The question for W4TeS7 (P3m1) is at which strain along [11-20] under uniaxial stress its volume per atom reaches 18.264 Å³, within 0.040 Å³. I am answering it with PBE+D3(BJ) calculations in VASP 6.6.1. For this question I am limited to the settings -3, -1.5, 0, +1.5 and +3 %, and I cannot place runs between them.

I started at 0 %, which gives 18.156 Å³. The value so far was too low. Since stretching a crystal usually gives it more volume, I moved to +3 %, on the side this points to, and obtained 18.510 Å³. From a straight line through the two most recent points, the target should be near +0.9 %. Running at +1.5 %, the closest available setting, gives 18.334 Å³. Neither 0 % nor +1.5 % gives a result within the tolerance, although they are neighbouring settings and the target of 18.264 Å³ lies between their results. The nearest I can get is +1.5 %, with 18.334 Å³. By a straight line between the two results, the target would be reached at about +0.9 %.